I searched 16 crystals of four elements for one with a bulk modulus of 169 GPa, allowing 6 GPa either way. The bulk modulus of each candidate came from a separate MACE-MPA-0+D3(BJ) calculation in MACE.

Previous calculations provide the formation energy of all candidates, as follows:

```
candidate           formation energy (eV/atom)
KLaZr2O6 (Pmm2)                        -3.3775
Zn4CdTeSe4 (Imm2)                      -0.5908
SrCaTi2O6 (Fm-3m)                      -3.3524
Ga4TeSeS2 (Cm)                         -0.5629
BaSrTi2O6 (Fm-3m)                      -3.3454
HfSi2SnO8 (P2)                         -2.7076
Na3LiNb4O12 (C2)                       -2.5637
Bi2Sb2Te5S (Pm)                        -0.2151
Ba3Hf2TiO9 (P-3m1)                     -3.5158
Al3AsP2O12 (C2)                        -2.6144
Al3GaIn2N6 (P31m)                      -0.8341
Ag2HgSiTe4 (I-42m)                     -0.0358
KLaSn2O6 (P4/mmm)                      -2.3918
GaTlCu2S4 (I-4)                        -0.4672
ZnCdHg2Te4 (Pmm2)                      -0.2254
Cs2MgS2O6 (R-3m)                       -2.0093
```

Earlier results for crystals of four elements show that those with a higher formation energy mostly have a lower bulk modulus. That gives a sensible way to choose which candidate to try. The search begins with Al3AsP2O12. Its bulk modulus is 32 GPa. That is too low, so the next candidate should have a lower formation energy: KLaZr2O6, with a formation energy of -3.3775 eV/atom. It gives 142 GPa. The value is too low. Going to a lower formation energy leads to Ba3Hf2TiO9 at -3.5158 eV/atom, which gives 166 GPa. This crystal is the answer, since its result is within the tolerance of the target.